Adjusting biaxial strain in the (001) plane to set the mean nearest-neighbour distance of AuTe2I (Pmma)

Objective: find the biaxial strain in the (001) plane at which the mean nearest-neighbour distance of AuTe2I (Pmma) reaches 2.8868 Å within 0.0030 Å. Each run is a PET-OMat-S calculation in UPET. Runs are available only at the following settings: -2.4, -1.2, 0, +1.2 and +2.4 %.

First run: setting 0 %, result 2.9168 Å.

Because stretching a crystal usually moves its atoms apart, and the value obtained so far is too high, the search moves to -1.2 %. This run gives 2.9018 Å.

Assuming a linear dependence between the last two runs gives -2.4 %. The closest setting available, -2.4 %, yields 2.8882 Å.

This meets the target within the tolerance, which concludes the search.